Matching a target shear modulus within crystals of four elements

The aim is to identify, among 8 crystals of four elements, a crystal with a shear modulus of 71.39 GPa within 2.00 GPa, calculating the shear modulus of one candidate after another with MACE-MPA-0+D3(BJ) in MACE. Values of the volume per atom from earlier calculations are available for all candidates and are shown below.

<table>
<tr><th>candidate</th><th>volume per atom (Å³)</th></tr>
<tr><td>AlGaInAs3 (P3m1)</td><td>24.587</td></tr>
<tr><td>Zn2Cd2Te3Se (Fmm2)</td><td>30.067</td></tr>
<tr><td>CsZr2BiO6 (P4/mmm)</td><td>14.808</td></tr>
<tr><td>Ba3HfTi2O9 (Amm2)</td><td>13.726</td></tr>
<tr><td>Cs2Pb2Br3Cl3 (Fmmm)</td><td>39.271</td></tr>
<tr><td>GeSnSb4Te8 (Cm)</td><td>30.968</td></tr>
<tr><td>Al2GaIn2As5 (Cm)</td><td>24.913</td></tr>
<tr><td>Ti4Ni4Si3Ge (P-43m)</td><td>14.069</td></tr>
</table>

Within crystals of four elements, previous results suggest that a larger volume per atom usually comes with a lower shear modulus, so the volume per atom serves as a guide.

1. The first candidate is Ba3HfTi2O9, with a calculated shear modulus of 84.94 GPa.
2. As the result is too high, the search moves to a larger volume per atom and takes CsZr2BiO6 (14.808 Å³), which comes out at 40.51 GPa.
3. To bring the result up, a crystal with a smaller volume per atom is needed, and Ti4Ni4Si3Ge, with a volume per atom of 14.069 Å³, gives 74.99 GPa.

The search ends here without a match. Taken together, the results so far and the rule that guided the search place the volume per atom of the wanted crystal between 14.069 Å³ and 14.808 Å³, yet none of the untried candidates falls in that range. The closest value found was that of Ti4Ni4Si3Ge, at 74.99 GPa.